TaV2 (cubic Laves): reaching a target lattice parameter a by varying the pressure

This search concerns TaV2 (cubic Laves). We want its lattice parameter a to come to 7.0993 Å, within 0.0030 Å, by choosing the pressure. Each setting is calculated with PBE in GPAW 26.7.0. Only a fixed set of settings is available. These are 0, 2, 4 and 6 GPa.

At 0 GPa, the first run gives 7.1448 Å. The last result was too high. The next step follows from the fact that pressure usually shortens the lattice parameters. We therefore try 2 GPa. The run gives 7.1208 Å. A straight line through the last two runs reaches the target at about 3.8 GPa. The nearest available setting is 4 GPa. It gives 7.0979 Å. The result agrees with 7.0993 Å within the tolerance. The search ends after three runs.

All runs just described are gathered in the table below. Read it from top to bottom to follow the order of the work.

```
pressure (GPa)   a (Å)
0               7.1448
2               7.1208
4               7.0979
```